The aim is a crystal with a defect formation energy of 15.30 eV, within 0.50 eV, chosen from 10 titanium vacancies. Candidates are calculated one by one with r2SCAN in VASP 6.6.1. Earlier calculations give me the outward shift of the neighbours for each candidate, as follows.

<table>
<tr><th>candidate</th><th>crystal structure</th><th>defect</th><th>mean outward shift of neighbours (Å)</th></tr>
<tr><td>Ti3NbO8</td><td>Cmmm</td><td>Ti vacancy (site 1 of 2), cell of 23 atoms</td><td>0.17</td></tr>
<tr><td>Zr2TiN3</td><td>I4/mmm</td><td>Ti vacancy, cell of 29 atoms</td><td>0.12</td></tr>
<tr><td>MgTiO3</td><td>C2/m</td><td>Ti vacancy, cell of 29 atoms</td><td>0.21</td></tr>
<tr><td>Ti4CN3</td><td>Cmmm</td><td>Ti vacancy (next to 1 C and 5 N), cell of 31 atoms</td><td>0.08</td></tr>
<tr><td>Ba2SrTi3O9</td><td>Amm2</td><td>Ti vacancy (site 2 of 2), cell of 29 atoms</td><td>0.17</td></tr>
<tr><td>ZrTiN</td><td>Pmn2_1</td><td>Ti vacancy, cell of 23 atoms</td><td>0.08</td></tr>
<tr><td>HfTi2Si3C6</td><td>P31m</td><td>Ti vacancy, cell of 35 atoms</td><td>−0.01</td></tr>
<tr><td>TiTa2NbC4</td><td>R3m</td><td>Ti vacancy, cell of 31 atoms</td><td>0.07</td></tr>
<tr><td>TiAl2</td><td>Pmmn</td><td>Ti vacancy, cell of 23 atoms</td><td>−0.05</td></tr>
<tr><td>Ti3Co3Si2Ge</td><td>P-62m</td><td>Ti vacancy, cell of 26 atoms</td><td>−0.09</td></tr>
</table>

I rely on a pattern seen earlier for titanium vacancies: those with a larger outward shift of the neighbours mostly show a higher defect formation energy.

Starting with the Ti vacancy in TiAl2, I get 1.79 eV. Since the value lies below the target, I choose a crystal with a larger outward shift of the neighbours. This is the Ti vacancy in MgTiO3 (0.21 Å), which gives 15.21 eV. This is near enough to 15.30 eV, and I take this crystal as the one sought.